Which biaxial strain in the (0001) plane yields a strain normal to the plane of 0.811 % (within 0.200 %) for Pb3TeSe2 (P-3m1)? We answer with r2SCAN calculations in VASP. The set of possible settings consists of -1.5, -0.75, +0.75 and +1.5 % and nothing in between.

The search begins at +0.75 %, which gives -0.774 %. We know that a crystal that is stretched in a plane usually gets thinner across it. With the current value too low, this points to -1.5 %, which yields 1.592 %. The linear estimate from the last two runs points to about -0.76 %. We run at -0.75 %, the closest available setting, and obtain 0.802 %. The result meets the target 0.811 % within the tolerance, and we stop here after three runs.